**How the share of Cu replaced by Ag must be set to reach the wanted density in AlCu5 (P2/m)**

We seek the share of Cu replaced by Ag at which AlCu5 (P2/m) has a density of 8.979 g/cm³ (tolerance 0.060 g/cm³). The density is calculated with PBE, using Quantum ESPRESSO. The runs are restricted to 0, 20, 60, 80 and 100 %, and no other settings are available.

We start at 80 % and obtain 8.788 g/cm³. The value is below the target. With a single run the direction is unknown, so we try 100 %, which gives 8.986 g/cm³. That is close enough to the target, so we stop here. Exactly 8.979 g/cm³ corresponds, by interpolation, to about 99.3 %.